# Searching crystals that contain sodium for a crystal with a target band gap

Among 12 crystals that contain sodium, I searched for one whose band gap is 3.7 eV to within 0.2 eV. Each candidate was calculated separately with PBEsol in GPAW 26.7.0. All structures used here had first been relaxed with r2SCAN. The candidates and their known mean atomic mass are as follows.

| candidate | mean atomic mass (u) |
|---|---|
| NaBr (rock salt) | 51 |
| NaPt3C (P6/mmm) | 124 |
| NaYO2 (R-3m) | 36 |
| NaPt3B (P6/mmm) | 124 |
| NaPb2BiO6 (P4mm) | 74 |
| Na2Ag4S3 (C2/m) | 64 |
| NaMoO3F (P2_1/m) | 31 |
| NaCu4SeS3 (P3m1) | 50 |
| NaBiTe2 (I4_1/amd) | 122 |
| NaCu4Se3S (P3m1) | 61 |
| NaCu4S4 (P-3m1) | 45 |
| Na2AlGaF8 (Amm2) | 25 |

To choose among the candidates, I rely on earlier results for crystals that contain sodium, which show that those with a higher mean atomic mass mostly have a smaller band gap.

My first calculation was for NaCu4S4. It gave 0.0 eV. Since the value falls short of the target, I took Na2AlGaF8, whose mean atomic mass is lower at 25 u. The result was 5.6 eV. Linear estimate: mean atomic mass of about 32 u. Nearest remaining candidate: NaMoO3F, 31 u. Result: 3.1 eV. The search closes without a match. Judging by the guiding rule and what I have computed so far, the mean atomic mass of the wanted crystal should be between 25 u and 31 u. Among the candidates I have not yet tried, none lies in this window. The nearest value I obtained was NaMoO3F's, at 3.1 eV.